For Si (diamond), the strain along [111] under uniaxial stress is sought at which the minimum direct gap equals 1.04 eV to within 0.02 eV. The runs use SCC-DFTB in DFTB+ 25.1. Calculations can be done at 0, +1, +2 and +3 % and at no other setting.

The first value, obtained at +1 %, is 1.16 eV.

This is too high, and one run does not show which way to go, so a second run is made at +2 %. It gives 1.04 eV. The result lies close enough to 1.04 eV, so the search stops after two runs.